Candidates: 10 sheets that contain bismuth. Target in-plane Young's modulus 43.13 N/m ± 0.70 N/m. One calculation per candidate, PET-OMAD-S, UPET 0.3.1.

Mean nearest-neighbour distance for each candidate, from earlier calculations:

| candidate | mean nearest-neighbour distance (Å) |
|---|---|
| BiSbTe2Se | 3.00 |
| Bi4Te3Se2S | 2.96 |
| GeBi2Te2Se2 | 2.91 |
| BiSbS3 | 2.72 |
| Ge2Bi2S5 | 2.69 |
| InBiSb2Te6 | 2.98 |
| BiSbTe3 | 3.04 |
| Bi2TeSe2 | 2.96 |
| GeBi2Te4 | 3.00 |
| BiSbSe3 | 2.85 |

Among sheets that contain bismuth, those with a larger mean nearest-neighbour distance have mostly had a lower in-plane Young's modulus in earlier results, so the search uses mean nearest-neighbour distance as a guide. Bi4Te3Se2S first. Result 49.81 N/m. Above target, so larger mean nearest-neighbour distance next: BiSbTe2Se, mean nearest-neighbour distance 3.00 Å, gives 43.12 N/m. That meets the target of 43.13 N/m, so this crystal is the one looked for. Stopped after two runs.